# Finding the right strain along [100] under uniaxial stress for the band gap of Mg3ZnO4 (Imm2)

You wanted to know what strain along [100] under uniaxial stress brings the band gap of Mg3ZnO4 (Imm2) to 4.136 eV, give or take 0.005 eV. I ran HSE06@PBE calculations in GPAW 26.7.0 to find out. For the geometries, I used structures that had been relaxed with PBE beforehand. The calculations can only be run at -2, -1, 0, +1 and +2 %.

A first calculation at 0 % came out at 4.112 eV.

Too low, then, though from one point there's no telling which way to go. I therefore did a second run at −2 %, which came out at 4.159 eV.

A linear estimate from the last two points puts the target at roughly −1.0 %, so the next run was at −1 %, the closest available setting, giving 4.135 eV.

That falls within the tolerance, so no further runs were needed.